Question: at which biaxial strain in the (100) plane does the strain normal to the plane of RbMnCuS2 (I-4m2) reach -0.334 %, within 0.050 %? Calculations with PBEsol in GPAW 26.7.0 answer it. Runs are possible only at -1, -0.5, +0.5 and +1 %.

A first run at +1 % yields -0.471 %.

The current result is too low. This points to -0.5 %, because a crystal that is stretched in a plane usually gets thinner across it, and the run at -0.5 % gives 0.232 %.

Drawing a straight line through the last two results puts the target near +0.71 %. The closest available setting is +0.5 %, which gives -0.244 %.

The target of -0.334 % falls between the results for +0.5 % and +1 %, and neither is close enough. The best available is +0.5 %, with -0.244 %. Interpolating linearly between the two gives about +0.70 %.

In order of execution, the runs described above were:

```
strain (%),normal strain (%)
1,-0.471
-0.5,0.232
0.5,-0.244
```